This search goes through 12 crystals that contain boron to find one with a formation energy of -0.5789 eV/atom, within 0.0300 eV/atom. The formation energy is calculated for one candidate at a time, using PBEsol in the unnamed plane-wave code.

Here are the candidates with their known mean atomic mass:

\begin{tabular}{lr}
\hline
candidate & mean atomic mass (u) \\
\hline
NbMnB2 (Amm2) & 42.37 \\
LaWB4 (Cmmm) & 61.00 \\
Al5B3N8 (Pm) & 17.46 \\
LuGaB4 (Cmmm) & 47.99 \\
AlBSb2 (P3m1) & 70.33 \\
TaB2 (I4\_1/amd) & 67.52 \\
Pt2B (P4/mmm) & 133.66 \\
HfCoB2 (I-4m2) & 64.76 \\
AlB3AsN3 (P3m1) & 22.04 \\
Ga2B3As5 (R3m) & 54.65 \\
AlNiBN (P4/nmm) & 27.62 \\
W2B (I4/mcm) & 126.16 \\
\hline
\end{tabular}

To choose among the candidates, we lean on earlier results for crystals that contain boron. In those, a higher mean atomic mass mostly came with a higher formation energy.

The first candidate, AlB3AsN3, gives -0.8073 eV/atom. That is too low. The next candidate, NbMnB2, has a higher mean atomic mass (42.37 u) and gives -0.5840 eV/atom. This crystal meets the target of -0.5789 eV/atom within the tolerance, and the search ends.